Matching a target longitudinal speed of sound across crystals of space group P-31m

This search asks which of 14 crystals of space group P-31m has a longitudinal speed of sound of 3.803 km/s, within 0.100 km/s. We calculate the longitudinal speed of sound with PET-OMat-S in UPET, one candidate at a time. The following table gives the known mean atomic mass for all candidates.

| candidate | mean atomic mass (u) |
|---|---|
| CdAs2O6 | 40 |
| Ni2Cu7 | 62 |
| Pd2Pt7 | 175 |
| Pd2Ir7 | 173 |
| Nb6C5N | 53 |
| Mn2Ir7 | 162 |
| CaRh2O6 | 38 |
| Zr10Pb7 | 139 |
| In2MoO6 | 47 |
| Fe2Ir7 | 162 |
| CdBi2O6 | 70 |
| CdP2O6 | 30 |
| FeCo8Ni3 | 59 |
| SrAs2O6 | 37 |

The search draws on a trend from earlier results: crystals of space group P-31m with a higher mean atomic mass mostly have a lower longitudinal speed of sound.

1. The search begins with CdAs2O6, which gives 6.028 km/s.
2. Since the value is too high, we move to a higher mean atomic mass and calculate Zr10Pb7 (139 u), which yields 4.096 km/s.
3. The result exceeds the target. We pick Mn2Ir7, with a higher mean atomic mass of 162 u, and obtain 4.894 km/s.
4. With Mn2Ir7, the value moves away from the target, which shows that the mean atomic mass is not the only factor at work. Since the value is too high, we move to a higher mean atomic mass and calculate Pd2Pt7 (175 u), which yields 3.869 km/s.

That matches the target of 3.803 km/s within the tolerance, and the search ends after four runs.